### AlAs (zinc blende): setting the phonon-limited hole mobility at 300 K across the stress by way of the strain along [111] under uniaxial stress

We want the strain along [111] under uniaxial stress at which AlAs (zinc blende) has a phonon-limited hole mobility at 300 K across the stress of 364.3 cm²/(V s), give or take 10.0 cm²/(V s). To find it we run PBEsol calculations with Quantum ESPRESSO. For the mobility, the bands were fitted to HSE06 in VASP, and the electron–phonon couplings come from a GGA in Quantum ESPRESSO. Now, runs can be done at 0, +0.75, +1.5 and +2.25 %, but not at any other setting.

Our opening run at 0 % yields 187.0 cm²/(V s). An extreme setting was tried first, and its value is too low. The search therefore moves to the remaining side, starting with +1.5 %, which yields 357.7 cm²/(V s). So we have hit the target of 364.3 cm²/(V s) within the tolerance, and it took two runs in total.